# Search over biaxial strain in the (010) plane for a target mean nearest-neighbour distance of Nb2CN (Imm2)

Which biaxial strain in the (010) plane gives Nb2CN (Imm2) a mean nearest-neighbour distance of 2.2290 Å within 0.0020 Å? Calculations with r2SCAN in VASP answer this. No settings other than -1.5, 0, +1.5 and +3 % can be run.

The first run, at +3 %, gives 2.2662 Å. The search moves to +1.5 %, because the value is too high and stretching a crystal usually moves its atoms apart. The result there is 2.2542 Å. A straight line through the last two runs reaches the target at about -1.6 %. The nearest available setting is -1.5 %, which gives 2.2297 Å. That matches the target of 2.2290 Å within the tolerance, and the search stops here.

The runs, in the order in which they were made:

| strain (%) | mean nearest-neighbour distance (Å) |
|---|---|
| 3 | 2.2662 |
| 1.5 | 2.2542 |
| -1.5 | 2.2297 |